The question is which of 13 crystals of three elements has a maximum atomic spin moment of 4.56 μB within 0.20 μB. To answer it, we calculate the maximum atomic spin moment with PBE+U in VASP, taking the candidates one by one.

The following table summarises the volume per atom for all candidates, as obtained in earlier calculations.

| candidate | volume per atom (Å³) |
|---|---|
| GdIr4As6 (C2/c) | 19.22 |
| CsFe3F10 (Pma2) | 14.02 |
| Cr3AsO7 (R3m) | 12.66 |
| K2EuSb5 (Cmc2_1) | 36.43 |
| Mg4Co2O7 (Cmc2_1) | 10.32 |
| GdGa4Cu (Cmcm) | 18.33 |
| BeNi2O4 (spinel) | 8.80 |
| Cd2Fe2O5 (Cc) | 12.81 |
| Ca4VO6 (R-3c) | 12.84 |
| Gd3Ga2Pt6 (Im-3m) | 19.97 |
| Rb2Mn3O4 (C2/c) | 17.46 |
| CsCoF3 (C2) | 17.45 |
| Eu2OsRe3 (P6_3/mmc) | 19.23 |

Among crystals of three elements, a larger volume per atom has mostly gone together with a larger maximum atomic spin moment in earlier results. We use this trend to decide which candidate to try next.

Beginning with Gd3Ga2Pt6, we find a maximum atomic spin moment of 6.95 μB. This is too high, so a crystal with a smaller volume per atom is chosen next: Cr3AsO7, with a volume per atom of 12.66 Å³. It gives 2.98 μB. A straight line through the last two results puts the target at a volume per atom of about 15.57 Å³. Of the crystals left, CsFe3F10 comes nearest, with 14.02 Å³, and it gives 4.43 μB. With this result inside the tolerance, we have found the crystal we were looking for.